The aim is to find, among 11 crystals that contain sulfur, a crystal whose volume per atom is 20.0 Å³ within 0.3 Å³. Each candidate is calculated in turn with MACE-MPA-0 in MACE 0.3.16.

The candidates and their known mean atomic masses are listed below.

| candidate | mean atomic mass (u) |
|---|---|
| MgHg5Se3S3 (Pm) | 113.4 |
| ZnCd2SeS2 (I-4m2) | 72.2 |
| CdHg3Te3S (Pmm2) | 141.1 |
| Y3Sb2S (P-3m1) | 90.4 |
| Hf3As2S3 (P-62m) | 97.7 |
| Zr2HfVS8 (P-4m2) | 55.7 |
| CrAgWS4 (P2/m) | 67.4 |
| HfCd2Cu4SnS8 (Amm2) | 64.5 |
| ZnCuAgSnS4 (I-4) | 60.5 |
| Zn5TeSeS3 (Imm2) | 63.0 |
| In2GeTe2S2 (I-4m2) | 88.8 |

Earlier results for crystals that contain sulfur show that those with a higher mean atomic mass mostly have a larger volume per atom. This guides the choice among the candidates. The first candidate is MgHg5Se3S3, with a volume per atom of 28.4 Å³. Too high a result calls for a lower mean atomic mass. The candidate Zn5TeSeS3, at 63.0 u, gives 22.6 Å³. The value lies above the target. The next choice is Zr2HfVS8, with a lower mean atomic mass of 55.7 u. It gives 19.7 Å³. The crystal therefore meets the target. No further candidates were examined.